To find the share of Ga replaced by In that gives Ga3AlAs4 (Pm) a density of 4.68 g/cm³ within 0.01 g/cm³, I ran a series of PET-OMat-S calculations with UPET. Only a fixed set of settings could be run, namely 0, 16.7, 50, 83.3 and 100 %.

My first calculation was made at 16.7 % and gave 4.74 g/cm³. The value was too high. Since one run alone does not indicate the direction, a second run followed at 50 %, giving 4.85 g/cm³.

Reversing direction, I calculated at 0 % and obtained 4.69 g/cm³. This is within the tolerance, so the search ended there after three runs.

All of the calculations discussed above are summarised in the following table in order of execution.

```
share replaced (%)  density (g/cm³)
16.7                           4.74
50                             4.85
0                              4.69
```